## Search over pressure for a chosen density of Li6SeC (P-6m2)

Target: a density of 2.351 g/cm³ for Li6SeC (P-6m2), within 0.020 g/cm³. Calculations with PBEsol in GPAW search over pressure. The search is limited to runs at 0, 3, 6 and 12 GPa.

Run one: 0 GPa, with 2.074 g/cm³.

The value so far is too low. Since pressure raises the density, the next run uses 6 GPa, which gives 2.352 g/cm³.

With 2.352 g/cm³ at 6 GPa, the target of 2.351 g/cm³ is met after two runs.

Interpolation between the runs gives about 5.98 GPa for exactly 2.351 g/cm³.